### Biaxial strain in the (110) plane as a control on the strain normal to the plane of TiN (rock salt)

For TiN (rock salt), the question is which biaxial strain in the (110) plane yields a strain normal to the plane of 0.701 % within 0.100 %. Calculations with MEAM, carried out in LAMMPS, provide the answer. No settings other than -2, -1, +1 and +2 % were considered in the runs.

We begin at -2 %, where the calculation yields 1.327 %.

The current value is too high, and the physics offers a clear guide here: a crystal that is stretched in a plane usually gets thinner across it. Following this, the search turns to +1 %, where the value is -0.617 %.

A straight line through the last two runs reaches the target at about -1.0 %. The nearest available setting is -1 %, which gives 0.647 %.

With the result now inside the tolerance, the search ends. It required three runs in all.